Biaxial strain in the (100) plane needed to reach a target mean nearest-neighbour distance in TiIr2WO8 (Cmm2)

The task is to find the biaxial strain in the (100) plane at which TiIr2WO8 (Cmm2) has a mean nearest-neighbour distance of 1.9458 Å, to within 0.0006 Å. The calculations use PET-OMat-S in UPET 0.3.1. Keep in mind that runs exist only for -1, -0.5, 0, +0.5 and +1 %, so the answer must be one of these settings.

We begin at 0 %, where the calculation gives 1.9511 Å. Because stretching a crystal usually moves its atoms apart, a result that is too high tells us which side to search on. The next run uses −0.5 % and gives 1.9477 Å.

Drawing a straight line through the last two points gives about −0.78 % for the target. The nearest setting we can use is −1 %. It gives 1.9445 Å. For this case no setting is good enough. The target of 1.9458 Å lies between the results for −1 % and −0.5 %, neighbours in the list of settings, and both miss it by more than the tolerance. −1 % comes closest, at 1.9445 Å, and a straight line through the two results meets the target at about −0.80 %.